Which biaxial strain in the (100) plane gives SrZrAl6O12 (C2) an effective electron mass of 2.204 mₑ, within 0.060 mₑ? Runs with PBE in GPAW 26.7.0 settle the question. Calculations are available only at the following settings: -3, -2, -1 and 0 %.

A first run is made at 0 %. It gives 1.826 mₑ.

A value that is too low at an extreme setting leaves one direction open. The search moves to -1 %, which gives 2.048 mₑ.

A straight line through the two latest runs gives about -1.7 %. Rounded to the nearest setting, -2 %, the run yields 2.347 mₑ.

The target of 2.204 mₑ falls between the results for -2 % and -1 %, which are neighbours among the available settings. Neither result is within the tolerance, so the search ends without a match. The nearest value, 2.347 mₑ, comes from -2 %, and linear interpolation places the target at about -1.5 %.

All runs, in the order performed, are collected in the table below.

| strain (%) | electron mass (mₑ) |
|---|---|
| 0 | 1.826 |
| -1 | 2.048 |
| -2 | 2.347 |